Here the target is a minimum direct gap of 1.02 eV for CaMg2Bi2 (P-3m1), within 0.01 eV, and the quantity we vary is the biaxial strain in the (0001) plane. Calculations are done with HSE06@PBE in GPAW. Keep in mind that the geometries come from a PBEsol relaxation carried out beforehand. Keep in mind that calculations are available only at -0.5, 0, +0.5 and +1 %, so the answer has to be one of these settings.

We start at 0 % and obtain 1.17 eV. The value is above the target. With only one point we cannot yet tell the direction, so we try +0.5 %, which gives 1.10 eV. Fitting a straight line to the last two results suggests +1.07 %. Rounding to the nearest available setting, we run +1 % and get 1.02 eV. The target is met within the tolerance, and the search is complete.